Locating a chosen density among crystals of space group P4/mmm

Calculations with MACE-MPA-0, carried out in MACE 0.3.16 for one candidate after another, are used to find which of 10 crystals of space group P4/mmm has a density of 10.47 g/cm³ within 0.40 g/cm³.

The following table gives the mean atomic mass, known already, for all candidates.

```
candidate,mean atomic mass (u)
Hf2Co4SiGe,87
Ca2NbRuO6,37
Ga3Ni9C,58
CoNiW2,121
PtRhW6,175
BaTa2PbO6,80
Ba3ZrSn2O9,59
CdCuO2,52
YSc2TiO6,32
Rb2NaSbI6,108
```

Within crystals of space group P4/mmm, earlier results show the density mostly rising as the mean atomic mass does, so that a higher mean atomic mass points to a higher density. This guides the selection.

1. A first calculation, for Ba3ZrSn2O9, yields a density of 6.56 g/cm³.
2. Below the target as it is, this result calls for a crystal with a higher mean atomic mass. The choice falls on Hf2Co4SiGe, with 87 u, which gives 10.73 g/cm³.

With this result inside the tolerance, the search among the crystals stops here.